## Matching a required density within crystals that contain tellurium

Of 11 crystals that contain tellurium, which reaches a density of 6.78 g/cm³, within 0.09 g/cm³? Calculations with HSE06 in VASP 6.6.1 answer this, one candidate at a time.

Each candidate is listed with its known mean atomic mass:

| candidate | mean atomic mass (u) |
|---|---|
| AlCd2AuTe4 (I-42m) | 120 |
| GaInHgTe4 (I-4) | 128 |
| ZnCd3Te3S (Amm2) | 102 |
| InAuTe2 (I-42d) | 142 |
| BeHg2PbTe4 (R3m) | 141 |
| AlGaTeS2 (Pmm2) | 58 |
| Hg3PbTe4 (P-43m) | 165 |
| Ga3CuP2Te2 (P-4m2) | 74 |
| InCuTeS (Cc) | 85 |
| Zn3PbTe4 (P-43m) | 114 |
| Ga2Cu2TeS3 (C2) | 61 |

Earlier results for crystals that contain tellurium show that a higher mean atomic mass mostly goes with a higher density. This guides the choice of candidates. The first candidate is AlCd2AuTe4, with a density of 6.11 g/cm³. The value falls short of the target, so the next candidate has a higher mean atomic mass. InAuTe2, at 142 u, gives 7.10 g/cm³. The last two results, joined by a straight line, suggest a mean atomic mass of about 135 u. The nearest candidate still available is BeHg2PbTe4 at 141 u. It gives 6.80 g/cm³. Result for BeHg2PbTe4: 6.80 g/cm³. This meets the target of 6.78 g/cm³.